# Finding the biaxial strain in the (0001) plane that gives ScFe2 (P6_3/mmc) a wanted density

Question: what biaxial strain in the (0001) plane gives ScFe2 (P6_3/mmc) a density of 6.55 g/cm³, within 0.01 g/cm³? Runs at several settings with PBEsol in GPAW answer it. The available settings are -1, 0, +1 and +2 %. Runs at other values are not possible.

Starting at 0 %, the value comes out as 6.46 g/cm³.
The value so far is too low. Since stretching a crystal usually lowers its density, the next setting should lie on the side that corrects this, so the next run uses -1 %. It gives 6.55 g/cm³.
With this, the target 6.55 g/cm³ is met within the tolerance. The search is complete.